## Memo: share of Ta replaced by Nb needed to reach a target lattice parameter c for LiTaO3 (R3c)

This memo reports a search for the share of Ta replaced by Nb at which LiTaO3 (R3c) has a lattice parameter c of 14.0628 Å, to within 0.0100 Å. All runs use MACE-MPA-0 in MACE 0.3.16. Runs are available only at 0, 25, 50 and 75 %.

First, at 75 %: 14.1364 Å.

Run one was made at the end of the range and returned too high a value. That leaves settings on one side only. 25 % comes next and gives 14.0044 Å.

The next setting comes from a straight line through the last two runs, which hits the target at roughly 47 %. Nearest available is 50 %, with 14.0686 Å.

Since this is within tolerance, the search ends after three runs.